**Locating a target ionisation energy within sheets that contain bromine**

The search concerns which of 10 sheets that contain bromine has an ionisation energy of 5.67 eV to within 0.06 eV. Candidates are evaluated one by one using r2SCAN in VASP 6.6.1. The crystal structures had been relaxed beforehand with PBEsol. Earlier calculations provide the band gap of every candidate, and these values are collected below.

| candidate | band gap (eV) |
|---|---|
| SnBr2 | 2.5 |
| CaMg2Br6 | 5.4 |
| ScInSb4Se8Br2 | 1.4 |
| Na2ReIBr5 | 1.8 |
| Na2ReI3Br3 | 1.7 |
| GeIBr | 2.2 |
| InSb2Se4Br | 1.5 |
| BiSbBr6 | 2.9 |
| Na2ReBr6 | 1.9 |
| CdGeBr6 | 1.9 |

The choice of candidates is guided by earlier results for sheets that contain bromine, in which those with a larger band gap mostly show a higher ionisation energy. A value of 6.94 eV is obtained for BiSbBr6, the first candidate. As the result is too high, ScInSb4Se8Br2 is calculated next, its band gap of 1.4 eV being smaller. It yields 5.63 eV. This crystal is therefore the one sought, and the search was ended after two runs.